Al2InBN4 (P-42m): finding the strain along [001] under uniaxial stress that gives the wanted volume per atom

The volume per atom of Al2InBN4 (P-42m) should come to 10.28 Å³ (tolerance 0.01 Å³). The strain along [001] under uniaxial stress is varied, and each setting is calculated with PBEsol in Quantum ESPRESSO. Runs can be done only at -2, -1, 0, +1 and +2 %.

The first setting tried is 0 %, which gives 10.21 Å³.
Current value too low. As stretching a crystal usually gives it more volume, +1 % is the setting to try now. It gives 10.24 Å³.
A straight line through the last two runs reaches the target at about +2.3 %. The nearest available setting is +2 %, which gives 10.28 Å³.
Target reached, and the search ends after three runs.

Below are the runs, in the order they were done.

\begin{tabular}{lr}
\hline
strain (\%) & volume per atom (Å³) \\
\hline
0 & 10.21 \\
1 & 10.24 \\
2 & 10.28 \\
\hline
\end{tabular}